The question here is which of 10 crystals of space group Fm-3m has an effective electron mass of 0.37 mₑ, within 0.01 mₑ. The effective electron mass was calculated with PBE in CP2K, for one candidate at a time. We did not relax the structures again. They had already been relaxed with r2SCAN. From earlier calculations, the minimum direct gap of each candidate is known. We list these values here.

| candidate | minimum direct gap (eV) |
|---|---|
| Tl2SnCl6 | 2.38 |
| HfTiGe2O6 | 1.75 |
| Ca2ZrHfO6 | 3.50 |
| Sr2ZrPbO6 | 2.76 |
| Sr2HfPbO6 | 2.65 |
| HfTiSn2O6 | 1.80 |
| Ba2TiSnO6 | 2.86 |
| ZrHfPb2O6 | 2.41 |
| MgGe2TeO6 | 2.12 |
| Sr2TiPbO6 | 1.98 |

Among crystals of space group Fm-3m, a larger minimum direct gap mostly goes with a larger effective electron mass, according to earlier results. This guides which candidate to try next. Starting with Sr2HfPbO6, we obtain an effective electron mass of 0.33 mₑ. Too low a value calls for a larger minimum direct gap. The next candidate is Ba2TiSnO6, at 2.86 eV, and it gives 0.46 mₑ. A straight line through the last two results puts the target at a minimum direct gap of about 2.71 eV. Of the candidates left, Sr2ZrPbO6 comes nearest (2.76 eV), and it gives 0.37 mₑ. That matches the target of 0.37 mₑ, so this is the crystal sought, found after three runs.